## Screening crystals of two elements for a given effective hole mass

The aim is to find, among 11 crystals of two elements, a crystal whose effective hole mass is 0.246 mₑ within 0.020 mₑ. Each candidate is calculated in turn with AM05 in Elk. Before these calculations, all structures had been relaxed with PBEsol. Each candidate's band gap is known from earlier calculations and appears in the following table.

```
candidate	structure	band gap (eV)
Si3Ge	P3m1	0.334
KH	rock salt	3.373
SrSe	rock salt	2.122
ZrO2	fluorite	3.328
RbH	rock salt	2.840
CaSe	rock salt	1.924
AlAs	wurtzite	1.684
TiO2	fluorite	1.078
TlCl	rock salt	2.224
AlAs	zinc blende	1.420
BAs	zinc blende	1.120
```

Earlier results for crystals of two elements show that those with a larger band gap mostly have a larger effective hole mass, and this guides the choice. TlCl comes first. Its effective hole mass is 0.418 mₑ. That is too high, so a crystal with a smaller band gap comes next: AlAs (wurtzite), with 1.684 eV. It gives 0.297 mₑ. A linear estimate puts the target near a band gap of 1.456 eV, so AlAs (zinc blende), the nearest remaining at 1.420 eV, comes next. The result is 0.237 mₑ. Its result matches the target of 0.246 mₑ within the tolerance, and the search stops after three runs.